Calculations with MACE-MPA-0 in MACE 0.3.16 are used to identify which of 14 indium-doped crystals reaches a change in volume per atom of 3.582 %, within 0.200 %, by taking the candidates one at a time. The distance to the site's neighbours of every candidate is already known from earlier calculations, as the following table shows.

| candidate | crystal structure | defect | mean distance to neighbours (Å) |
|---|---|---|---|
| TiO2 | Pnma | In-doped, cell of 24 atoms | 2.1543 |
| GaN | wurtzite | In-doped, cell of 36 atoms | 2.1254 |
| MgScGaO4 | R3m | In-doped, cell of 28 atoms | 2.0918 |
| HfNbO4 | P-4m2 | In-doped, cell of 24 atoms | 2.3426 |
| YAgAu4 | F-43m | In-doped, cell of 24 atoms | 2.7592 |
| CuAgHgI4 | P222 | In-doped, cell of 28 atoms | 2.9088 |
| HfSnO4 | Cmmm | In-doped, +3% biaxial strain in the (001) plane, cell of 24 atoms | 2.1998 |
| ZnHgTeS | R3m | In-doped, cell of 28 atoms | 2.6163 |
| NaCdP | P6_3mc | In-doped, cell of 24 atoms | 2.6792 |
| Mg2Zn3Te5 | R3m | In-doped, cell of 30 atoms | 2.8763 |
| SiC | zinc blende | In-doped, cell of 32 atoms | 2.1390 |
| Pb6Te2Se3S | P3m1 | In-doped, cell of 36 atoms | 2.9536 |
| Ba2CuTeO2 | P4/mmm | In-doped, cell of 24 atoms | 2.2183 |
| ZnSiN2 | Pna2_1 | In-doped, cell of 32 atoms | 2.0999 |

Among indium-doped crystals, a larger distance to the site's neighbours has mostly gone together with a smaller change in volume per atom in earlier results, and the search uses this to decide which candidate to try. Our first calculation is for In-doped HfNbO4, and it returns a change in volume per atom of 1.356 %. Because the last value is too low, the next candidate should have a smaller distance to the site's neighbours. In-doped ZnSiN2, at 2.0999 Å, is chosen and yields 3.592 %. This is within the tolerance around the target of 3.582 %, so the crystal sought has been found.